Searching crystals that contain nitrogen for a given bulk modulus

Here 14 crystals that contain nitrogen are searched for a bulk modulus of 147.20 GPa, within 10.00 GPa. optB88-vdW runs in CP2K take them one after another. Earlier calculations give the formation energy of each candidate:

| candidate | formation energy (eV/atom) |
|---|---|
| HfGeN2 (R-3m) | -0.867 |
| NbN (NiAs type) | -1.259 |
| Ca6BiSbN2 (Fm-3m) | -1.237 |
| Hf2CN4 (P-3m1) | -1.425 |
| ZrGeN2 (R-3m) | -0.768 |
| AgAsN2 (I-42d) | 0.551 |
| ZrHfCN (P3m1) | -1.468 |
| Pt2BrN (P-4m2) | 0.364 |
| HgSiBiN (P3m1) | 0.458 |
| NbMoN2 (P-6m2) | -0.923 |
| GeSnN2 (R-3m) | 0.514 |
| HfVN2 (P-6m2) | -1.486 |
| InAlN2 (P3m1) | -0.768 |
| HfWCN (P4/mmm) | -0.776 |

The choice rests on earlier results for crystals that contain nitrogen. There, the bulk modulus is mostly lower where the formation energy is higher.

To begin, GeSnN2 was calculated. It gives 127.98 GPa. Too low. A crystal with a lower formation energy comes next: Pt2BrN, at 0.364 eV/atom. It gives 114.36 GPa. Formation energy pointed one way, but the result for Pt2BrN went the other. The rule of thumb has limits. To bring the value up, the next candidate has a lower formation energy: ZrGeN2 (-0.768 eV/atom). It returns 153.89 GPa. With this result, the crystal sought is identified.